Which of 9 crystals of space group P3 has a bulk modulus of 193.39 GPa, within 5.00 GPa? The bulk modulus is calculated for one candidate at a time, with PET-OMAD-S in UPET.

The following table lists the candidates together with their formation energy, taken from earlier calculations.

\begin{tabular}{lr}
\hline
candidate & formation energy (eV/atom) \\
\hline
Ta3NbV2N6 & -1.2540 \\
Hf4Ta5VSi6 & -0.6858 \\
Ge7Pb5 & 0.2417 \\
AlGa4InN6 & -0.6487 \\
Hf4Ta5NbSi6 & -0.6871 \\
Hf4TiTa5Si6 & -0.7124 \\
Si5Ge7 & 0.0138 \\
Si3Ge3N8 & -0.7249 \\
Hf4Ta5MoSi6 & -0.6651 \\
\hline
\end{tabular}

Among crystals of space group P3, a higher formation energy has mostly been found together with a lower bulk modulus in earlier results, and the selection was guided accordingly.

The first candidate is Ta3NbV2N6, and its bulk modulus comes out as 295.97 GPa.

Since the value is too high, a candidate with a higher formation energy is chosen. AlGa4InN6 (-0.6487 eV/atom) gives 172.61 GPa.

A straight line through the last two results puts the target at a formation energy of about -0.7507 eV/atom. Of the remaining candidates, Si3Ge3N8 comes closest (-0.7249 eV/atom), and it gives 196.75 GPa.

The target 193.39 GPa is thereby met, so this crystal was taken as the one looked for.